The task is to find, among 11 crystals of space group P4/mmm, one whose elastic constant C13 is 89.76 GPa, within 6.00 GPa. Candidates are calculated one after another with r2SCAN in the unnamed plane-wave code. From earlier calculations, the formation energy of each candidate is already known:

```
candidate	formation energy (eV/atom)
AgRu3	0.380
CaCuO2	-1.995
TiAlC2	-0.206
NiRuSi4	-0.354
Cu2PtW	0.334
Ta2PtW	-0.304
ZrAl6W	-0.338
Ta3AlRu2	-0.294
HfTiCO	-1.809
NbAl	-0.345
ScTiN2	-2.041
```

Among crystals of space group P4/mmm, a higher formation energy has mostly gone with a higher elastic constant C13 in earlier results, and this guides which candidate we try.

First up is NbAl, which gives 111.48 GPa. The last value is too high. A lower formation energy points to HfTiCO, at -1.809 eV/atom, which gives 87.13 GPa. The result is close enough to 89.76 GPa, so we have found the crystal we were after.